The aim here is to find, among 13 crystals of space group P4/mmm that contain oxygen, one with a Debye temperature of 252.3 K to within 10.0 K. Each candidate is calculated in turn using MACE-MPA-0 in MACE.

Below we list the mean atomic mass, which is already available for all candidates.

```
candidate,mean atomic mass (u)
Sr2TiBiO6,53
BaSnSeO2,73
CaTiAl2O6,24
Ba3HfPb2O9,77
Sr2ZrNbO6,46
HfWO4,71
Sr3Ti2NbO9,40
Ba2ZrPbO6,67
Mg2ZnCdO4,36
LiHgO,75
BaSr2Hf3O9,66
La2AlGaO6,47
BaSrPb2O6,74
```

For crystals of space group P4/mmm that contain oxygen, a higher mean atomic mass has mostly gone along with a lower Debye temperature in earlier results. That trend guides which candidate to try. First up is Ba2ZrPbO6, which gives 408.4 K. Since the result is above the target, the next candidate should have a higher mean atomic mass. We pick LiHgO (75 u), which gives 255.2 K. So this crystal is the one sought, found in two runs.